# Search for a wanted volume per atom among crystals that contain thallium

Among 15 crystals that contain thallium, the task is to find one with a volume per atom of 18.45 Å³, within 0.70 Å³. The volume per atom is calculated with SevenNet-0 in SevenNet 0.13.0, one candidate at a time.

For each candidate, the mean atomic mass is already known and is given in the following table.

| candidate | mean atomic mass (u) |
|---|---|
| Tl2SeBr6 (Fm-3m) | 107.5 |
| TlH2F (P4/mmm) | 56.3 |
| RbTlSnF6 (P3m1) | 58.1 |
| ScTlS2 (P6_3/mmc) | 78.4 |
| ScTlSe2 (R-3m) | 101.8 |
| RbTl2Bi (Heusler) | 175.8 |
| Al2Tl2SO3 (R-3m) | 67.8 |
| In3TlSb4 (P3m1) | 129.5 |
| In3TlAs4 (P3m1) | 106.1 |
| TlCu2Te2 (I4/mmm) | 117.3 |
| TlCu2Se2 (I4/mmm) | 97.9 |
| TlNi2S2 (I4/mmm) | 77.2 |
| TlCu2S2 (I4/mmm) | 79.1 |
| YTlO3 (R32) | 68.3 |
| CsTlSnF6 (P3m1) | 63.3 |

Among crystals that contain thallium, a higher mean atomic mass has mostly gone together with a larger volume per atom in earlier results, and the search uses this to choose the next candidate.

The search begins with RbTl2Bi. Its volume per atom is 35.42 Å³. That is too high. A candidate with a lower mean atomic mass is needed, so TlCu2Se2 (97.9 u) comes next and gives 21.38 Å³. From the last two results, a straight line reaches the target at a mean atomic mass of roughly 81.6 u. The remaining candidate closest to this is TlCu2S2, at 79.1 u, and it gives 19.37 Å³. A straight line through the last two results puts the target at a mean atomic mass of about 70.5 u. Of the candidates left, YTlO3 comes nearest, at 68.3 u, and it gives 15.04 Å³. A linear estimate puts the target at a mean atomic mass of about 76.8 u. Of the remaining crystals, TlNi2S2 comes closest with 77.2 u, and its calculation gives 18.51 Å³. The search ends with TlNi2S2, whose value of 18.51 Å³ meets the target after five runs.